# Setting the density of Si (C2/m) through the choice of share of Si replaced by Ge

Question: at which share of Si replaced by Ge does the density of Si (C2/m) reach 4.090 g/cm³, within 0.100 g/cm³? We answer it with calculations using PBEsol in GPAW. The available settings are 0, 37.5, 62.5, 75 and 100 %. There are no runs at any other setting.

At 100 %, the result is 5.043 g/cm³.
Too high at an extreme setting means the search can only move one way. The next run uses 75 % and returns 4.415 g/cm³.
A linear estimate from the last two runs gives about 62 %. The closest available setting is 62.5 %, and it gives 4.091 g/cm³.
So 62.5 % is the answer, with 4.091 g/cm³. We needed three runs.

The table below repeats each run from the text above, in chronological order.

```
share replaced (%),density (g/cm³)
100,5.043
75,4.415
62.5,4.091
```